Screening crystals of four elements for a target minimum direct gap

One candidate at a time, the minimum direct gap of 13 crystals of four elements is calculated with LDA in Quantum ESPRESSO until one comes to 0.64 eV within 0.10 eV.

Earlier calculations give the following formation energy for each candidate.

| candidate | formation energy (eV/atom) |
|---|---|
| YScInN3 (C2/m) | −1.4316 |
| Sr2ZrTiO6 (Fm-3m) | −3.6019 |
| CaZnSeS (P3m1) | −1.2313 |
| ZrHfNi2Sn2 (R3m) | −0.7490 |
| La2GaInO6 (R-3) | −2.9288 |
| ScGaIn4N6 (P3m1) | −0.5740 |
| La2MgGeO6 (R-3) | −3.2414 |
| YScAl2N4 (Pmm2) | −1.7142 |
| AlIn2As2P (Cm) | −0.3020 |
| MgZn4CdS6 (R3m) | −0.9404 |
| AlGaInN3 (P2_1) | −0.8984 |
| Cd4SnSeS4 (I-4m2) | −0.5243 |
| Sr2HfTiO6 (P4/m) | −3.6519 |

Among crystals of four elements, a higher formation energy has mostly gone with a smaller minimum direct gap in earlier results. The choice follows this. First comes CaZnSeS. Its minimum direct gap is 1.75 eV. As the value is above the target, AlIn2As2P is chosen next for its higher formation energy of −0.3020 eV/atom. It yields 0.64 eV. This crystal is the one sought, and the search ends.